Out of 8 crystals that contain hafnium, which one comes to a Debye temperature of 673.5 K, within 20.0 K? We check the candidates one after another with PET-MAD-S 1.6 in UPET 0.3.1. Earlier calculations already give the volume per atom of each candidate, as listed below.

| candidate | structure | volume per atom (Å³) |
|---|---|---|
| HfVSi2 | Pmmm | 15.137 |
| HfWO4 | P2_1 | 10.863 |
| HfTi2C3 | I4/mmm | 11.040 |
| Hf3Ru2 | P6_3/m | 19.473 |
| Hf2W | Cmmm | 19.681 |
| HfZnCdPd | Pmmm | 17.544 |
| ZrHfN2 | P6_3/mmc | 11.928 |
| Hf3Si3N8 | R-3m | 10.734 |

Among crystals that contain hafnium, a larger volume per atom has mostly gone together with a lower Debye temperature in earlier results. That helps decide which candidate to try.

Our first calculation, for Hf3Ru2, gives 197.3 K. Since the value falls short, we look for a smaller volume per atom and choose HfWO4, with 10.863 Å³. Its result is 427.2 K. The result is below the target, so we turn to a crystal with a smaller volume per atom, namely Hf3Si3N8 (10.734 Å³), which gives 664.0 K. That matches the target of 673.5 K, so this crystal is the one the search was after.